The question is at which strain along [001] under uniaxial stress the density of AgPt3 (Cmmm) reaches 18.156 g/cm³, within 0.005 g/cm³. I answered it with PET-OMat-S calculations in UPET. Runs are limited to -1.5, -1, -0.5 and 0 %, and no other settings are available.

The first run, at 0 %, gives 18.061 g/cm³.

The value so far is too low. Since stretching a crystal usually lowers its density, the next setting to try is −1 %, which gave 18.119 g/cm³.

Going by a straight line through the previous two points, the target should be near −1.64 %. At −1.5 %, the nearest setting on offer, the result is 18.153 g/cm³.

Good enough, as it's inside the tolerance, and the search ends there.